Among 8 crystals of space group P2/m, I looked for one with a band gap of 1.111 eV to within 0.040 eV, running vdW-DF2 in SIESTA on one candidate after the other. Before these calculations, the structures had been relaxed with PBE+D3(BJ).

Here is the mean atomic mass for all candidates, which was known beforehand.

| candidate | mean atomic mass (u) |
|---|---|
| YAgH4O4 | 26.5 |
| AgBiH4O4 | 38.5 |
| TaPtTe2Se2 | 131.5 |
| AgAsH4O4 | 25.1 |
| TiPtTe4 | 125.6 |
| AgSbH4O4 | 29.8 |
| VPtTe2Se2 | 109.9 |
| NbPtTe2Se2 | 116.9 |

The choice follows a trend seen in earlier results for crystals of space group P2/m: those with a higher mean atomic mass mostly have a smaller band gap.

The first candidate is VPtTe2Se2, with a band gap of 0.000 eV.

Since the value falls short, a candidate with a lower mean atomic mass comes next. That is YAgH4O4 (26.5 u), which gives 1.712 eV.

Too high. The next candidate is AgBiH4O4, whose mean atomic mass is higher at 38.5 u, and it gives 1.097 eV.

That result is within the tolerance of the target, so this is the crystal the search was after.